Selection of a crystal from films with (11-20) faces that contain arsenic for a set electron affinity

The aim was to find which of 10 films with (11-20) faces that contain arsenic had an electron affinity of 4.116 eV, within 0.030 eV. The electron affinity was calculated with PW91 in GPAW for one candidate at a time. The calculations used structures that had previously been relaxed with PBEsol. For each candidate, the band gap obtained in earlier calculations is listed in the table that follows.

| candidate | crystal structure | film | band gap (eV) |
|---|---|---|---|
| GaInAsP(11-20) | P3m1 | 8.1 Å | 1.557 |
| Al2AsP(11-20) | R3m | 13.8 Å | 0.915 |
| Ga2AsP(11-20) | R3m | 5.9 Å | 0.307 |
| GaAlAs2(11-20) | R3m | 18.0 Å | 0.923 |
| Ga2InAs2P(11-20) | P3m1 | 8.1 Å | 1.146 |
| In3AsP2(11-20) | P3m1 | 10.5 Å | 0.967 |
| Zn2Si2Sb2AsP(11-20) | – | 8 Å, P at the surface | 0.393 |
| GaIn2As2P(11-20) | P3m1 | 8.3 Å | 1.106 |
| Al2GaAsP2(11-20) | P3m1 | 3.9 Å | 2.002 |
| In3As2P(11-20) | P3m1 | 8.5 Å | 0.992 |

For films with (11-20) faces that contain arsenic, previous results indicated that the band gap and the electron affinity mostly moved in opposite directions, those with a larger band gap having a smaller electron affinity. This informed the selection.

Al2AsP(11-20) was calculated first, and its electron affinity was found to be 4.473 eV.

Being too high, the result led to the choice of GaInAsP(11-20), a crystal with a larger band gap of 1.557 eV, which yielded 3.674 eV.

By a linear estimate from the two latest results, the target corresponds to a band gap of about 1.202 eV. The closest remaining candidate, Ga2InAs2P(11-20) at 1.146 eV, yielded 3.971 eV.

A linear estimate based on the last two results gave a band gap of about 0.945 eV. The candidate GaAlAs2(11-20), with 0.923 eV, was closest and resulted in 4.111 eV.

The value agreed with the target of 4.116 eV, so this crystal was taken as the one sought.